Among 11 crystals that contain oxygen, one with a minimum direct gap of 3.41 eV is wanted, to within 0.09 eV. The minimum direct gap is obtained for each candidate in turn with PBE, using Quantum ESPRESSO 7.5. Earlier calculations provide the formation energy of every candidate, as listed in the following table.

| candidate | structure | formation energy (eV/atom) |
|---|---|---|
| Zr3HfO8 | P-42m | -3.421 |
| MgNb2O6 | P-42_1m | -2.712 |
| MgHfO3 | Cmce | -3.120 |
| TaInO4 | Cmmm | -2.308 |
| Ba4PbO5 | I4/mmm | -2.200 |
| TaPb2BiO6 | I4/m | -1.701 |
| Mg2CdO3 | I-4m2 | -2.045 |
| Ba2ZrSnO6 | Fm-3m | -2.750 |
| TiSnPb2O6 | R3m | -1.823 |
| HfTiPb2O6 | I4/m | -2.414 |
| Ti2GeO6 | C222 | -2.546 |

Earlier results for crystals that contain oxygen show that those with a higher formation energy mostly have a smaller minimum direct gap. This trend, which holds for crystals that contain oxygen, guides the choice of candidates.

1. First, HfTiPb2O6 is calculated, giving a minimum direct gap of 2.43 eV.
2. The value is too low. A crystal with a lower formation energy is taken next, MgHfO3 (-3.120 eV/atom), and gives 3.46 eV.

This is the crystal sought, as its value is close enough to 3.41 eV.